### Finding the biaxial strain in the (001) plane that gives Si2SnCO8 (C2) a desired volume per atom

The question here is at which biaxial strain in the (001) plane the volume per atom of Si2SnCO8 (C2) reaches 12.39 Å³, within 0.02 Å³. Calculations with MACE-MPA-0 in MACE are used to answer it. Calculations are available only at the following settings: -2.25, -1.5, -0.75 and 0 %.

The search opens with a run at 0 %, which gives 12.64 Å³. With the result too high, we can rely on a simple physical fact: stretching a crystal usually gives it more volume. The setting that this suggests next is −0.75 %, and it gives 12.51 Å³. Following a straight line through the previous two results leads to about −1.44 %, so the next run is at −1.5 %. It gives 12.38 Å³. This is close enough to 12.39 Å³ to end the search, which took three runs in total.

To summarise the procedure, the runs are set out below in the order in which they were carried out.

```
strain (%),volume per atom (Å³)
0,12.64
-0.75,12.51
-1.5,12.38
```